**Density across crystals of space group P-3m1 that contain carbon**

I used MACE-MPA-0 in MACE to find which of 13 crystals of space group P-3m1 that contain carbon reaches a density of 6.47 g/cm³. The tolerance was 0.20 g/cm³, and each run covered one candidate.

This table lists the known mean atomic mass of every candidate.

| candidate | mean atomic mass (u) |
|---|---|
| Hf2TiC2N | 74 |
| TiNb2CN2 | 46 |
| Nb3P2C | 59 |
| Hf3V3Al6C10 | 44 |
| ZrTa2SiC2 | 84 |
| HfNbAlC | 78 |
| HfNb2CN2 | 67 |
| TiTa2SiC2 | 77 |
| HfTa2SiC2 | 99 |
| Nb2VCN2 | 46 |
| HfTi2CN2 | 52 |
| Zr2TiC3 | 44 |
| Ti3C2N | 30 |

Earlier results for crystals of space group P-3m1 that contain carbon show that those with a higher mean atomic mass mostly have a higher density. I used that to choose among the candidates.

The first candidate is Hf2TiC2N. Its density comes out as 10.65 g/cm³.

That is too high. So the next candidate has a lower mean atomic mass: Hf3V3Al6C10, at 44 u. It gives 6.59 g/cm³.

So this is the crystal that meets 6.47 g/cm³.